The runs below search for the biaxial strain in the (001) plane that gives LiAlO2 (P4_12_12) an in-plane stress of 1.83 GPa, allowing 0.20 GPa either way. They were done with rigid-ion Morse in LAMMPS 22 Jul 2025. Within this data set, results can only be looked up at -1.6, -0.8, +0.8 and +1.6 %.

The first setting tried is +0.8 %, and the result is 0.87 GPa.

Because more stretching needs more tensile stress, a value that is too low tells us which side to search next. The next setting is +1.6 %, with a result of 1.83 GPa. This meets the target of 1.83 GPa within the tolerance. The search took two runs in total.